Using VASP with PBE, we search for the pressure at which the lattice parameter c of Co2Ni2SiGe (P-6m2) equals 4.9724 Å within 0.0040 Å. Calculations are possible at 0, 2, 4, 6 and 8 GPa, but not at any setting in between.

The first run, at 4 GPa, gives 4.9521 Å. The current value is too low, and pressure usually shortens the lattice parameters. This points towards 2 GPa, where the result is 4.9716 Å. The run at 2 GPa gives 4.9716 Å, close enough to 4.9724 Å. The search is complete after two runs.